Goal: find the share of Tl replaced by In at which TlS (I4/mcm) has a mean nearest-neighbour distance of 2.7822 Å (±0.0010 Å). All runs used optB86b-vdW in VASP 6.6.1. Runs are only available at 0, 25, 50, 75 and 100 %.

A first run at 75 % gives 2.7135 Å. Too low, but one run can't show which way to move. A second run at 100 %: 2.7117 Å. That made it worse, so the next run is at 50 % on the other side, giving 2.7186 Å. Right direction, but not far enough, so next is 25 %: 2.7783 Å. Correct direction, too small a step. Next run at 0 %: 2.7816 Å. This is within the tolerance, and the search is done.